Controlling the in-plane stress of W2Mo2Te7Se (Pm) by biaxial strain in the (001) plane

Calculations with PBE+D3(BJ) in VASP serve to find the biaxial strain in the (001) plane that brings the in-plane stress of W2Mo2Te7Se (Pm) to -1.48 GPa, to within 0.30 GPa. Calculations are available only at -2, -1, +1 and +2 %, so the answer must be chosen from these settings.

At -2 %, the starting point, the result is -2.88 GPa. Because more stretching needs more tensile stress, a value that is too low calls for a move to -1 %. That setting gives -1.31 GPa. The target of -1.48 GPa is thereby reached within the tolerance, after two runs in total.